At which biaxial strain in the (001) plane does the volume per atom of Ba2ZrTiO6 (Pmm2) come to 14.10 Å³, within 0.04 Å³? We answer this with WC calculations in SIESTA 5.4.2. Runs are available at 0, +1, +2 and +3 % and at no other setting.

The first run, at +3 %, gives 14.40 Å³. The value so far is too high. Since stretching a crystal usually gives it more volume, the search moves to +2 %, which gives 14.21 Å³. From the last two runs, a linear estimate puts the target at about +1.4 %. The run at +1 %, the nearest available setting, returns 14.02 Å³. The search ends without a suitable setting. The target of 14.10 Å³ lies between the results for +1 % and +2 %, which are neighbours, but neither falls within the tolerance. The closest is +1 %, with 14.02 Å³, and a straight line between the two results reaches the target at about +1.4 %.